# Setting the pressure to reach a target lattice parameter a in Ti2AlAuO6 (P4/mmm)

At which pressure does the lattice parameter a of Ti2AlAuO6 (P4/mmm) come to 3.7783 Å, within 0.0040 Å? We answered this with r2SCAN calculations in the unnamed code. Only 0, 3, 6, 9 and 12 GPa are available as settings for the runs.

The first run, at 12 GPa, gives 3.7337 Å. It is known that pressure usually shortens the lattice parameters. The result so far was too low, so the next setting was 9 GPa. This gave 3.7515 Å. The value moved toward the target but did not reach it. The next run, at 6 GPa, gives 3.7703 Å. The step was in the right direction but too short. A run at 3 GPa gives 3.7900 Å. No available setting reaches 3.7783 Å within the tolerance. The two neighbouring settings 3 GPa and 6 GPa give results on either side of it. Of these, 6 GPa is closer, with 3.7703 Å. Linear interpolation places the target at about 4.8 GPa.